## Identifying a crystal with a given substitution energy among silver-doped crystals

The task is to find, among 14 silver-doped crystals, a crystal whose substitution energy is 1.736 eV, within 0.100 eV. Each candidate is calculated in turn with SevenNet-0 as implemented in SevenNet. The table below lists the distance to the site's neighbours of the candidates, as obtained in earlier calculations.

| candidate | crystal structure | defect | mean distance to neighbours (Å) |
|---|---|---|---|
| SnSe | rock salt | Ag-doped, cell of 32 atoms | 2.944 |
| PbTe | rock salt | Ag-doped, cell of 32 atoms | 3.179 |
| Mg | hcp | Ag-doped, cell of 36 atoms | 3.116 |
| Co | Fd-3m | Ag-doped, cell of 24 atoms | 2.836 |
| PdTe | NiAs type | Ag-doped, cell of 32 atoms | 2.976 |
| PbSb2Te4 | – | Ag-doped, sheet, cell of 28 atoms | 3.074 |
| Zn6TeSeS4 | R3 | Ag-doped, cell of 24 atoms | 2.588 |
| TiAlCu2 | Heusler | Ag-doped, cell of 32 atoms | 2.701 |
| Os | hcp | Ag-doped, cell of 36 atoms | 2.827 |
| Pd | fcc | Ag-doped, cell of 27 atoms | 2.820 |
| MgZnSe2 | R3m | Ag-doped, cell of 28 atoms | 2.673 |
| LuNi2B2C | I4/mmm | Ag-doped, cell of 30 atoms | 2.271 |
| Cu3Ge | P6_3/mmc | Ag-doped, cell of 24 atoms | 2.718 |
| Zn2SiO4 | I-42d | Ag-doped, cell of 28 atoms | 2.199 |

In silver-doped crystals, as earlier results show, those with a larger distance to the site's neighbours mostly have a lower substitution energy. The search is directed accordingly.

1. Starting with Ag-doped PbTe, we obtain a substitution energy of 0.939 eV.
2. The value falls short of the target, so we turn to a smaller distance to the site's neighbours and calculate Ag-doped SnSe (2.944 Å), which yields 0.464 eV.
3. Contrary to the rule of thumb, Ag-doped SnSe takes the result further from the target. The distance to the site's neighbours evidently does not decide alone, and we continue. With the result below the target, we continue with Ag-doped Zn6TeSeS4, whose distance to the site's neighbours is smaller at 2.588 Å. It gives 1.220 eV.
4. A straight line through the last two results puts the target at a distance to the site's neighbours of about 2.345 Å. Of the crystals left, Ag-doped LuNi2B2C comes nearest, with 2.271 Å, and gives 1.699 eV.

With this result, the crystal sought has been found, after four runs in total.